### Finding the biaxial strain in the (0001) plane at which WSe2 (P6_3/mmc) reaches a wanted band gap

We look for the biaxial strain in the (0001) plane at which WSe2 (P6_3/mmc) has a band gap of 0.828 eV (to within 0.005 eV), using LDA in VASP 6.6.1. Runs can be performed at -2, -1, 0, +1 and +2 %, but not at any intermediate setting.

Our first run is at 0 % and gives 0.851 eV.

That is above the target. A second run, at +1 %, gives 0.831 eV and shows the direction. This is within the tolerance, so the search ends here after two runs.